Which of 11 crystals of space group R3m that contain nitrogen has a product of resistivity and mean free path of 56.5 ×10⁻¹⁶ Ω m², within 2.0 ×10⁻¹⁶ Ω m²? To answer this, the product of resistivity and mean free path is calculated with PBE in VASP 6.6.1 for one candidate after another. The table below lists the volume per atom of every candidate, taken from earlier calculations.

| candidate | volume per atom (Å³) |
|---|---|
| ZrNbCN | 11.8 |
| TaNbCN | 11.1 |
| TiNbCN | 10.5 |
| Ga2AsN | 17.4 |
| AlInSbN | 22.3 |
| InBSbN | 17.8 |
| TaMoN | 12.8 |
| GaInSbN | 22.5 |
| WMoN | 12.2 |
| In2AsN | 22.2 |
| NbCrCN | 10.1 |

The selection is guided by a trend seen in earlier results for crystals of space group R3m that contain nitrogen: a larger volume per atom mostly comes with a larger product of resistivity and mean free path. The search begins with Ga2AsN. Its product of resistivity and mean free path is 48.3 ×10⁻¹⁶ Ω m². This is too low, so the next candidate has a larger volume per atom: InBSbN, whose volume per atom is 17.8 Å³. It gives 51.5 ×10⁻¹⁶ Ω m². The result is below the target. We therefore move to a crystal with a larger volume per atom, namely In2AsN (22.2 Å³), which gives 55.7 ×10⁻¹⁶ Ω m². That value is close enough to 56.5 ×10⁻¹⁶ Ω m², so this crystal is the one sought, found after three runs.